Determination of the strain along [0001] under uniaxial stress that yields a target density in Ti3V2Ge3 (P6_3/mcm)

This study seeks the strain along [0001] under uniaxial stress that brings the density of Ti3V2Ge3 (P6_3/mcm) to 6.39 g/cm³, within 0.01 g/cm³, by means of PBE calculations with VASP 6.6.1. Runs could be performed exclusively at -1.6, -0.8, 0, +0.8 and +1.6 %, and no intermediate settings were considered.

An initial calculation at −0.8 % yields 6.35 g/cm³.

The value obtained so far is too low. Since stretching a crystal usually lowers its density, the next run used −1.6 %, which gave 6.39 g/cm³. This falls within the tolerance, and the search is accordingly concluded.